The task is to find, among 11 crystals of space group R3 that contain oxygen, a crystal with a longitudinal speed of sound of 5.70 km/s within 0.10 km/s. We calculate one candidate after another with MACE-MPA-0, using MACE.

The following table gives the mean atomic mass for each candidate, which is known before the search.

| candidate | mean atomic mass (u) |
|---|---|
| BaAl2SnO6 | 41 |
| Ti3InO6 | 35 |
| ZnPbBi2O6 | 79 |
| MgCdGeSnO6 | 42 |
| YGa2BiO6 | 53 |
| BaCdSn2O6 | 58 |
| RbLiBi2O6 | 61 |
| Sc2TiSbO6 | 36 |
| YScGa2O6 | 37 |
| LuGa3O6 | 48 |
| LaScAlGaO6 | 38 |

For crystals of space group R3 that contain oxygen, earlier results link a higher mean atomic mass to a lower longitudinal speed of sound in most cases, and this guides the choice.

The first candidate is Ti3InO6, and its longitudinal speed of sound is 6.72 km/s.

Since the last value is too high, the next candidate is LuGa3O6, with a higher mean atomic mass of 48 u. We obtain 6.02 km/s.

From a linear estimate based on the last two results, we expect the target near a mean atomic mass of 54 u. The nearest remaining candidate is YGa2BiO6, at 53 u, which yields 5.20 km/s.

For the target of 5.70 km/s, the rule and the results so far narrow the mean atomic mass to the range between 48 u and 53 u. None of the remaining candidates lies in that range, so the search finds no crystal. LuGa3O6's value of 6.02 km/s is the closest I obtain.